This search looks for the biaxial strain in the (001) plane that brings the volume per atom of AlGa3AsP3 (Cm) to 21.09 Å³ within 0.06 Å³. All runs use PBE in VASP. Runs are possible at -1.5, 0, +1.5 and +3 % only, so the answer has to be one of these settings.

With the setting at 0 %, the first result is 21.52 Å³.

So far the result is too high, and because stretching a crystal usually gives it more volume, the search moves to -1.5 %. There the calculation gives 21.10 Å³.

This is within the tolerance, and the search ends after two runs.